SiO2 (rutile): which biaxial strain in the (001) plane gives a minimum optical phonon frequency of 220.66 cm⁻¹, to within 0.40 cm⁻¹? Calculations with PBE in VASP should answer this. The available settings are -1.5, -0.75, 0, +0.75 and +1.5 %. No runs are possible between or beyond them.

Starting at 0 % gives 222.99 cm⁻¹. That is above the target. With only one point the direction is unclear, so a second run at +1.5 %, giving 226.83 cm⁻¹. The last two runs, joined by a straight line, meet the target at roughly -0.91 %. Using -0.75 %, the nearest available, gives 220.53 cm⁻¹. Inside the tolerance, so search finished. Total: three runs.

The table below gives every run, in the order carried out.

```
strain (%)  min. optical phonon at Γ (cm⁻¹)
0                                    222.99
1.5                                  226.83
-0.75                                220.53
```